Data on CoPd3Si3Ge (Pm): pressure and the resulting lattice parameter c

The question is which pressure gives CoPd3Si3Ge (Pm) a lattice parameter c of 6.08 Å, within 0.01 Å. It is answered by calculations with PBE, carried out in VASP 6.6.1. Calculations are available only at the following settings: 0, 2, 4 and 8 GPa.

At 0 GPa, the first run yields 6.14 Å. It is known that pressure usually shortens the lattice parameters. With the current value too high, the next run therefore uses 4 GPa and returns 6.11 Å.

The last two runs, joined by a straight line, point to about 8.0 GPa. The nearest setting that can be used is 8 GPa, giving 6.08 Å. That is close enough to 6.08 Å, and no further runs are made. In total three runs were needed.